**Finding the biaxial strain in the (111) plane that gives PdSe2 (Pa-3) a target density**

For PdSe2 (Pa-3) we ask which biaxial strain in the (111) plane gives a density of 7.043 g/cm³ within 0.007 g/cm³. The answer comes from a series of PET-MAD-S 1.6 calculations carried out in UPET 0.3.1. The available settings are -0.8, 0, +0.8 and +1.6 %, and no others can be used for a run.

The first run, at 0 %, gives 7.146 g/cm³. At this point the value is too high. Recall that stretching a crystal usually lowers its density. Following this, we move to +1.6 %, which gives 7.048 g/cm³. This is close enough to 7.043 g/cm³, so the search is complete after two runs.